The transverse speed of sound of crystals of two elements: locating a chosen value

To find which of 10 crystals of two elements reaches a transverse speed of sound of 2.1 km/s within 0.1 km/s, calculations with PBE+D3(BJ) in the unnamed code are made candidate by candidate. Listed below is the volume per atom of each candidate, taken from earlier calculations.

```
candidate    structure  volume per atom (Å³)
CdSe         NiAs type                22.907
Si3As4           P-43m                21.095
TeSe3           P3_121                26.489
PdBi2           I4/mmm                24.052
AgRu3       Cu3Au type                14.285
ZnO        zinc blende                12.040
PtPb2            P-3m1                25.804
CdSe         rock salt                22.585
ZrTe2             Pa-3                29.406
FeSe2             Pa-3                15.544
```

The choice is guided by earlier results for crystals of two elements: in these, a larger volume per atom mostly comes with a lower transverse speed of sound.

1. The first candidate is PdBi2, and its transverse speed of sound comes out as 1.4 km/s.
2. With the result below the target, Si3As4 is chosen for its smaller volume per atom of 21.095 Å³. It gives 3.1 km/s.
3. A straight line through the last two results puts the target at a volume per atom of about 22.834 Å³. Of those left, CdSe (NiAs type) comes nearest (22.907 Å³), and it gives 1.4 km/s.
4. Linear estimation from the last two results suggests a volume per atom of about 22.161 Å³. Nearest among those left is CdSe (rock salt), with 22.585 Å³, which gives 2.1 km/s.

The crystal thus meets the target within the tolerance, and the search ended.